# Dependence of the strain normal to the plane of Cs2YAgCl6 (Fm-3m) on biaxial strain in the (001) plane

Question: at which biaxial strain in the (001) plane does the strain normal to the plane of Cs2YAgCl6 (Fm-3m) reach 0.94 %, within 0.20 %? The answer is obtained from PBEsol calculations in VASP. Calculations are available only at -2, -1, +1 and +2 %.

At +1 %, the calculation yields −0.97 %. The result is too low. The next setting, −2 %, was taken on the side indicated by the fact that a crystal that is stretched in a plane usually gets thinner across it. It gave 2.04 %. The straight line through the previous two results meets the target at roughly −0.9 %, so the next run is at −1 %, the closest setting available. It gives 1.02 %. The deviation from the target 0.94 % is within the tolerance, so the search stops here.